Here we have 12 crystals that contain niobium. We want one whose volume per atom is 14.81 Å³, give or take 0.20 Å³. The runs use SevenNet-0+D3(BJ) in SevenNet, one candidate at a time. For each candidate we already know the mean atomic mass:

| candidate | structure | mean atomic mass (u) |
|---|---|---|
| NaLi3Ta2Nb2O12 | Cm | 39 |
| CsNbF6 | R-3 | 42 |
| ScNbPb2O6 | Amm2 | 65 |
| YNbO4 | P2_1 | 41 |
| YNbO4 | P2/c | 41 |
| NaSrHfNbO6 | F-43m | 48 |
| KLiTaNbSe6 | R3 | 79 |
| SrHfTaNbO8 | Cm | 56 |
| Ba2YNbO6 | Fm-3m | 55 |
| NaNbO3 | R3c | 33 |
| KNbO3 | R3m | 36 |
| La3NbO7 | Cmcm | 57 |

For crystals that contain niobium, earlier results link mean atomic mass and volume per atom. Where the mean atomic mass is higher, the volume per atom is mostly larger too. This helps us pick candidates. We begin with NaNbO3 and obtain 12.24 Å³. The value is below the target. Next comes CsNbF6, whose mean atomic mass is higher at 42 u. The result is 18.41 Å³. The straight line through the last two results reaches the target at a mean atomic mass of about 37 u, and KNbO3 (36 u) is closest among those left. It gives 13.35 Å³. A linear estimate through the two most recent results gives a mean atomic mass of about 38 u. Of the candidates still available, NaLi3Ta2Nb2O12 lies nearest at 39 u, and its result is 14.82 Å³. That is close enough. NaLi3Ta2Nb2O12 gives 14.82 Å³, which matches the target of 14.81 Å³.